Using MACE-MPA-0+D3(BJ) in MACE, we search for the shear strain between [110] and [001] that gives LaYAl2O6 (P4/mmm) a mean nearest-neighbour distance of 2.0200 Å, within a tolerance of 0.0004 Å. Calculations can be done at 0, +0.75, +1.5 and +2.25 % and at no other settings.

We start at 0 % and get 2.0216 Å.

We started at the edge of the range and landed too high. From here the search can only go one way, so we try +1.5 %. This gives 2.0198 Å. That is within the tolerance, so the search ends here after two runs.